For Ga3InSb4 (R3m), the task is to find the pressure at which the lattice parameter a equals 4.35 Å to within 0.01 Å. The runs below are PBE+D3(BJ) calculations done in VASP 6.6.1. The runs can only be made at the following settings: 0, 2, 4 and 8 GPa.

A first calculation at 0 GPa yields 4.41 Å.

To correct a value that is too high, we use the fact that pressure usually shortens the lattice parameters. This leads to 2 GPa, and the run gives 4.35 Å. That is close enough to 4.35 Å, and no further runs are needed.